We ask at which share of Ge replaced by Si the refractive index of Ge2SnN4 (Pm) reaches 2.22, within 0.01, and answer this with calculations using r2SCAN in the unnamed plane-wave code. Runs are available at 0, 25, 50, 75 and 100 % and at no other settings.

At 25 %, the first calculation yields 2.28. The value lies above the target. One run alone does not reveal the direction, so we try 50 % next and obtain 2.22. With this result inside the tolerance, the search concludes.